Locating the biaxial strain in the (001) plane at which Si2GeN4 (Pm) attains a prescribed band gap

For Si2GeN4 (Pm), the aim is to find the biaxial strain in the (001) plane at which the band gap comes to 3.0 eV within 0.1 eV. Calculations with PBE, carried out in GPAW, settle the matter. Only the settings 0, +1, +2 and +3 % are open to calculation, which means that the value in question has to be located within this fixed set.

We begin at 0 %, where the calculation gives 3.5 eV. The search began at an end of the available settings, where the result proved too high. With every remaining option on the opposite side, the natural next step was +1 %, and it produced 3.4 eV. This is closer, though not yet close enough, so we continue in the same direction to +2 %, where the result is 3.2 eV. On a linear estimate based on the last two runs the target lies at roughly +3.0 %. Of the settings available, +3 % comes closest, and there the result is 3.0 eV. That is close enough to 3.0 eV, so no further run is needed.

The runs described above are collected in the following table in the order in which they were carried out.

```
strain (%)  band gap (eV)
0                     3.5
1                     3.4
2                     3.2
3                     3.0
```